**Biaxial strain in the (0001) plane needed for a given mean nearest-neighbour distance in KCd4P3 (R-3m)**

At what biaxial strain in the (0001) plane does the mean nearest-neighbour distance of KCd4P3 (R-3m) come to 2.6319 Å, within a tolerance of 0.0020 Å? Calculations with PBEsol+D3(BJ) in SIESTA are used to find out. For this question the available runs cover -3, -1.5, 0, +1.5 and +3 % only.

Starting at 0 %, the calculation gives 2.6482 Å.
So far the result is too high. It is known that stretching a crystal usually moves its atoms apart, so -3 % is the natural next step, and it gives 2.6182 Å.
By a linear estimate from the last two runs, the target should lie near -1.6 %. Using the closest available setting, -1.5 %, gives 2.6323 Å.
This meets the target of 2.6319 Å within the tolerance, and the search is complete.